# Finding the biaxial strain in its plane that gives ZrHfS4 (single layer) its target electron affinity

We want the biaxial strain in its plane at which the electron affinity of ZrHfS4 (single layer) comes to 5.170 eV, give or take 0.007 eV, and we are finding it with PBE in ABINIT 10.8.3. The crystal structures were relaxed beforehand with PBEsol. Runs are only possible at 0, +0.75, +1.5 and +3 %.

The first run, at 0 %, gives 5.235 eV. A value that is too high from the very end of the range narrows things down to one side. Our next run therefore used +0.75 %, and it returned 5.201 eV. The linear estimate from the two most recent runs is about +1.43 %, so we went to the nearest available setting, +1.5 %. That gives 5.167 eV. With that inside the tolerance, we can stop. The search used three runs altogether.